This entry searches 15 crystals of space group Ama2 for one with a formation energy of -2.43 eV/atom, allowing 0.06 eV/atom. I calculate candidates in turn with PBE+U, using VASP.

Each candidate's mean atomic mass is already available and appears in the table below.

```
candidate    mean atomic mass (u)
EuHgSnSe4                   112.4
Fe2Ag2Si2O7                  38.1
V3Fe2PbO8                    42.8
Mn2Ag2Si2O7                  38.0
CrNi2BiO6                    47.4
Ni2Ag2Si2O7                  38.6
Ba3TiFe2O8                   50.0
K2Co2Ge2O7                   34.9
RbV4O9                       30.9
Mn2Ag2Ge2O7                  44.8
Co2Ag2Si2O7                  38.6
Li2Ni2Ge2O7                  29.9
KMnAgO2                      46.8
Mn2PbSb3O8                   57.9
V3CrO4F4                     28.7
```

For crystals of space group Ama2, earlier results suggest that a higher mean atomic mass mostly goes with a higher formation energy, and the choice of candidates follows this. First candidate: Mn2PbSb3O8, with a formation energy of -1.82 eV/atom. The result is above the target. I turn to a crystal with a lower mean atomic mass, RbV4O9 (30.9 u), which gives -2.44 eV/atom. That matches the target of -2.43 eV/atom, and the search stops after two runs.